For Pt2Si (I4/mmm), the question was which pressure would bring the Fermi velocity to 10.486 ×10⁵ m/s, within 0.005 ×10⁵ m/s. Runs with PBEsol in the unnamed plane-wave code were made to settle it. Calculations were limited to the settings 0, 1.5, 3 and 6 GPa.

At 0 GPa, the first calculation gave 10.518 ×10⁵ m/s.
With the first run at the end of the available range and its result too high, every remaining candidate lay on one side. We took 3 GPa next and obtained 10.474 ×10⁵ m/s.
From the last two runs, a linear estimate put the target at about 2.2 GPa. The nearest setting we could use was 1.5 GPa. It gave 10.497 ×10⁵ m/s.
The search stopped at the neighbouring settings 1.5 GPa and 3 GPa. Their results enclosed the target of 10.486 ×10⁵ m/s, yet neither came within the tolerance. Of the two, 1.5 GPa came closer, giving 10.497 ×10⁵ m/s. Interpolating in a straight line gave an estimate of about 2.2 GPa.

All runs from this exercise are collected in the following table in the order in which they were made.

\begin{tabular}{lr}
\hline
pressure (GPa) & mean Fermi velocity (×10⁵ m/s) \\
\hline
0 & 10.518 \\
3 & 10.474 \\
1.5 & 10.497 \\
\hline
\end{tabular}